We search 16 crystals of four elements for a volume per atom of 18.53 Å³, within 0.30 Å³. Each candidate needs its own calculation. These use PBE+U in VASP.

Each candidate comes with a known mean atomic mass. Here are the values.

```
candidate     structure  mean atomic mass (u)
YCr2CdO6             Pm                    40
BaCrSi2O7          Cmcm                    32
VSbO3F           P2_1/c                    40
GdIn2Ir4Si4       I-42m                   115
Rb2MnNi3F12        R-3m                    35
CsRb2Cr2F9     P6_3/mmc                    41
Cs3Zn2FeF9     P6_3/mmc                    50
Mg2V2CdO8        P2_1/c                    30
Li5Fe2Ni5O12         C2                    26
BaCa3Mn4F16          Cm                    33
VFeBi2O6           C2/c                    62
Na4Ti3NiO8         R-3m                    26
Mn2CrTlO6        P2_1/c                    46
Ba2SrMn3O9     P6_3/mmc                    45
EuCo2NiSn2        P-62m                    94
Cr4FeCoO8          Imm2                    32
```

Among crystals of four elements, a higher mean atomic mass mostly goes with a larger volume per atom. This is known from earlier results. It guides the choice of candidates. First comes Ba2SrMn3O9. The calculated volume per atom is 12.53 Å³. We are below the target. Next is EuCo2NiSn2, with a higher mean atomic mass of 94 u. Its result is 18.21 Å³. The last result is too low. We therefore try GdIn2Ir4Si4, whose mean atomic mass of 115 u is higher. This gives 18.25 Å³. The result is close enough to the target. This crystal is the answer.